Searching crystals that contain lanthanum for a target formation energy

This search goes through 10 crystals that contain lanthanum looking for a formation energy of -3.3042 eV/atom within 0.1000 eV/atom. The formation energy of each candidate comes from a separate PBEsol calculation in the unnamed plane-wave code.

Each candidate's volume per atom is known from previous calculations and is listed below.

```
candidate   structure  volume per atom (Å³)
La3Sb5O12       I-43m                  17.1
LaCeCu2Sn2      P-3m1                  23.1
LaAuGe         P6_3mc                  23.0
LaYO3             R32                  15.7
LaAg2            Imma                  23.3
La2AlInO6         R-3                  12.3
La2CdPd2       P4/mbm                  23.7
SrLaTi2O6       I-42m                  11.8
LaTbFeCo3         R3m                  14.9
NaLaZr2O6       Fm-3m                  13.8
```

For crystals that contain lanthanum, earlier calculations suggest that volume per atom and formation energy tend to rise together. The choice of the next candidate follows this trend. The first candidate is La3Sb5O12, and its formation energy comes out at -2.2296 eV/atom. Above target. Going to a smaller volume per atom, we calculate La2AlInO6 (12.3 Å³) and get -2.9400 eV/atom. The result is above the target. Next is SrLaTi2O6, whose volume per atom is smaller at 11.8 Å³, and it comes out at -3.3212 eV/atom. That matches -3.3042 eV/atom within the tolerance, so this crystal is the one, found after three runs.